Which of 8 crystals that contain calcium has an effective electron mass of 0.188 mₑ, within 0.030 mₑ? The effective electron mass is calculated for one candidate at a time, with mTASK in VASP 6.6.1. All structures were first relaxed with r2SCAN. The values were then calculated on these structures.

For each candidate, the minimum direct gap was calculated earlier. These values appear below.

```
candidate   structure  minimum direct gap (eV)
CaMg2AsN       P4/mmm                    1.442
CaMg2PN        P4/mmm                    1.718
Ca2HgC3N6        C2/m                    2.429
CaMg2SbN       P4/mmm                    1.250
Ca2TaAlO6       Fm-3m                    4.928
Ca2CdSe2F2      P-4m2                    3.823
CaMg2BiN       P4/mmm                    0.872
SrCaZr2O6      P4/mmm                    4.962
```

For crystals that contain calcium, earlier results link a larger minimum direct gap with a larger effective electron mass in most cases. The choice of the next candidate followed this rule.

The search begins with Ca2TaAlO6, which gives 0.835 mₑ.

The result is above the target. So the next candidate has a smaller minimum direct gap: CaMg2PN, at 1.718 eV. It gives 0.187 mₑ.

This crystal is the one sought. The search needed two runs in total.